The task: find the thickness of a film with (110) faces at which LiCl (rock salt) has an ionisation energy of 7.665 eV, give or take 0.006 eV. Calculations with HSE06@PBE, run in GPAW, will answer it. For the geometry, the structures were taken as relaxed earlier with PBEsol. In this tutorial, the only settings we can run are 5.4, 9, 12.6 and 16.1 Å.

As a first run, we take 9 Å. This gives 7.594 eV. That is too low. With only one run, we do not yet know which way to go, so a second run is made at 12.6 Å. It gives 7.653 eV.

That moved toward the target but fell short. The next run is at 16.1 Å, further along, and gives 7.668 eV. Since this lies within the tolerance, no further runs are needed.

To keep track of what we did, the next table gathers each run in the order it was made.

```
thickness (Å),ionisation energy (eV)
9,7.594
12.6,7.653
16.1,7.668
```